At what shear strain between [11-20] and [1-100] does MoSi3C4 (P3m1) have a mean nearest-neighbour distance of 1.9026 Å, within 0.0005 Å? MACE-MPA-0 runs in MACE 0.3.16 are used to find out. Runs are possible only at 0, +1.5, +3 and +4.5 %.

Starting at +3 % yields 1.8956 Å. Too low so far. With a single point the direction is unknown, so 0 % is tried next, giving 1.9027 Å. Close enough to 1.9026 Å. The search stops after two runs.